Which of these 13 crystals that contain cobalt has a transverse speed of sound of 3.384 km/s, within 0.080 km/s? We find out by running PET-OMat-S in UPET 0.3.1 on one candidate at a time.

Here is the mean atomic mass for all the candidates, known before we begin:

| candidate | structure | mean atomic mass (u) |
|---|---|---|
| AlGa2Co2 | P-3m1 | 56.9 |
| CdFeCoSb2P6O24 | R3 | 29.7 |
| CoNiB2 | P2_1/m | 34.8 |
| CrCoB8 | C2/m | 19.7 |
| Mg2CoAg | P4/mmm | 53.9 |
| La2AlCoO6 | P4/mmm | 46.0 |
| FeCo2Si | Heusler | 50.4 |
| Co3RuSi8 | Cmmm | 41.9 |
| Nb3Co2NiRu6 | Pmm2 | 88.5 |
| ZrCo6Si5Ge | P6mm | 50.6 |
| Co4NiRuGe4 | P4/mmm | 68.6 |
| CoNiSn2 | Pnnm | 88.8 |
| MnCo2NiB2 | Cm | 42.2 |

Earlier results for crystals that contain cobalt show that those with a higher mean atomic mass mostly have a lower transverse speed of sound. We use that to pick which candidate to try.

We try Nb3Co2NiRu6 first and find 3.195 km/s. Too low. We move to a lower mean atomic mass and take Co4NiRuGe4, whose mean atomic mass is 68.6 u. It gives 1.753 km/s. For Co4NiRuGe4, the value drifts away from the target, which tells us mean atomic mass is not the only thing that counts. We carry on with the search. Since we're below the target, we try Co3RuSi8, with its lower mean atomic mass of 41.9 u. It gives 3.332 km/s. This crystal fits 3.384 km/s, and the search ends here after three runs.